Among films with (11-20) faces that contain oxygen: a crystal with a target ionisation energy

An ionisation energy of 4.2 eV is wanted, within 0.2 eV. The candidates are 8 films with (11-20) faces that contain oxygen. Each is calculated in turn, with PBE+D3(BJ) in Quantum ESPRESSO 7.5. Relaxation of the structures was done beforehand, with PBE. Values of band gap from earlier calculations are available for all candidates. They are shown here.

| candidate | crystal structure | film | band gap (eV) |
|---|---|---|---|
| BaHgO2(11-20) | R-3m | 8.4 Å | 2.17 |
| CsKO(11-20) | – | 8 Å, K at the surface | 0.44 |
| CsRbO(11-20) | – | 8 Å, Rb at the surface | 0.37 |
| Cs2O(11-20) | – | 8 Å, Cs at the surface | 0.59 |
| MgZnO2(11-20) | P3m1 | 6.6 Å | 2.23 |
| RbClO3(11-20) | R3m | 12.1 Å | 5.22 |
| Al2O3(11-20) | R-3 | 9.7 Å | 3.70 |
| LaLuO3(11-20) | P3m1 | 7.5 Å | 2.82 |

Earlier results are available for films with (11-20) faces that contain oxygen. They show that those with a larger band gap mostly have a higher ionisation energy, and the candidates are chosen accordingly. The search begins with MgZnO2(11-20). It gives 5.8 eV. The result is too high. A smaller band gap is therefore sought. CsKO(11-20) is chosen (0.44 eV), and it gives 1.9 eV. This is too low. So a crystal with a larger band gap is taken next: BaHgO2(11-20), with 2.17 eV. It gives 4.2 eV. This is the crystal that was looked for, and the search ends.